Finding the pressure at which Cd2SnTeSe2 (P3m1) reaches a target mean nearest-neighbour distance

At which pressure does the mean nearest-neighbour distance of Cd2SnTeSe2 (P3m1) reach 2.933 Å, within 0.004 Å? We answer this with SevenNet-0 calculations in SevenNet. Only a fixed set of settings can be used. These are 0, 1.5, 3, 4.5 and 6 GPa.

At 3 GPa, the first run gives 2.889 Å. From physics we know that pressure usually brings the atoms closer together. The current value is too low, so we move to 0 GPa. The result is 2.931 Å. It is within the tolerance. So two runs were enough to reach the target.